Goal: find the pressure at which the density of Si2C3 (R3m) equals 3.451 g/cm³ to within 0.010 g/cm³. Method: PET-MAD-S 1.6 calculations in UPET. For this question, the set of allowed settings is fixed: 0, 3, 6, 9 and 12 GPa.

Starting at 0 GPa, the calculation gives 3.183 g/cm³.

At this point the result is too low. It is known that pressure raises the density. Applying this, the next setting is 6 GPa, and the run gives 3.338 g/cm³.

A straight line through the last two runs reaches the target at about 10.4 GPa. The nearest available setting is 9 GPa, and it gives 3.397 g/cm³.

A linear estimate from the last two runs puts the target near 11.7 GPa. We use the closest available setting, 12 GPa. It gives 3.446 g/cm³.

This result is within the tolerance, and the search ends after four runs.